Searching films that contain arsenic for a target ionisation energy

Target: an ionisation energy of 5.436 eV, within 0.040 eV. Candidates: 12 films that contain arsenic. Method: PBE in VASP, one candidate per run. From earlier calculations, the candidates have the following band gaps:

```json
[
  {"candidate": "AlGa3AsP3(010)", "crystal structure": "Cm", "film": "9.8 Å", "band gap (eV)": 1.0},
  {"candidate": "Al2GaAsN2(100)", "crystal structure": "P2_1", "film": "15.5 Å", "band gap (eV)": 1.6},
  {"candidate": "MgSnAs2(110)", "crystal structure": "I-42d", "film": "4.3 Å", "band gap (eV)": 1.3},
  {"candidate": "GaAlAs2(11-20)", "crystal structure": "R3m", "film": "8.1 Å", "band gap (eV)": 1.1},
  {"candidate": "Al2In3As4P(11-20)", "crystal structure": "R3m", "film": "8.4 Å", "band gap (eV)": 1.2},
  {"candidate": "Al3Ga2Sb4As(11-20)", "crystal structure": "R3m", "film": "6.5 Å", "band gap (eV)": 0.2},
  {"candidate": "AlIn2As3(100)", "crystal structure": "I-4m2", "film": "6.4 Å", "band gap (eV)": 0.4},
  {"candidate": "Ga2SbAs(010)", "crystal structure": "Pmc2_1", "film": "7.3 Å", "band gap (eV)": 0.4},
  {"candidate": "Mg2Sn2SbAs3(11-20)", "crystal structure": "–", "film": "9 Å, Sb at the surface", "band gap (eV)": 0.4},
  {"candidate": "Al3AsP2(100)", "crystal structure": "I-4m2", "film": "7.9 Å", "band gap (eV)": 1.3},
  {"candidate": "B3AsP2(110)", "crystal structure": "–", "film": "10 Å, As at the surface", "band gap (eV)": 0.5},
  {"candidate": "Li3As(110)", "crystal structure": "Fm-3m", "film": "10.8 Å", "band gap (eV)": 1.0}
]
```

Among films that contain arsenic, earlier results link a larger band gap to a higher ionisation energy in most cases. The search uses this.

The search starts with AlIn2As3(100), which gives 4.981 eV. A larger band gap should raise the result, so AlGa3AsP3(010) (1.0 eV) follows and gives 5.319 eV. A linear estimate gives a band gap of about 1.2 eV for the target. Among those left, Al2In3As4P(11-20) with 1.2 eV is closest, and its value is 5.137 eV. For Al2In3As4P(11-20), the result moved away from the target. The band gap is only a rough guide, and another candidate comes next. Since the result lies below the target, Al2GaAsN2(100) comes next, with a larger band gap of 1.6 eV. Its value is 5.424 eV. After four runs, Al2GaAsN2(100) gives 5.424 eV, meeting the target.